## Finding the strain along [100] under uniaxial stress at which Nb2O5 (Cmmm) reaches a target minimum direct gap

The question here is at which strain along [100] under uniaxial stress the minimum direct gap of Nb2O5 (Cmmm) reaches 2.001 eV, within 0.004 eV. Calculations with PW91 in VASP are used to answer it. All calculations start from structures relaxed earlier with PBEsol. Within this work, runs are possible at -0.8, 0, +0.8 and +1.6 % and at no other settings.

The first run, at 0 %, gives 2.029 eV. One run does not reveal in which direction a lower value lies, so a second run is made at +0.8 %. The result is 2.002 eV. The search is complete after two runs, since +0.8 % gives 2.002 eV, which meets the target.